The question was at which biaxial strain in the (0001) plane the strain normal to the plane of GaIn5N6 (P3m1) would reach 2.1 %, within 0.2 %. Calculations with PBEsol in VASP 6.6.1 were used to answer it. No settings other than -3, -1.5, +1.5 and +3 % could be used for the runs.

The first run, at -1.5 %, gave 1.1 %.

The current result was too low. As a crystal that is stretched in a plane usually gets thinner across it, the setting was moved to -3 %, where the value came out at 2.1 %.

Since the value was within the tolerance, the search concluded, having required two runs in all.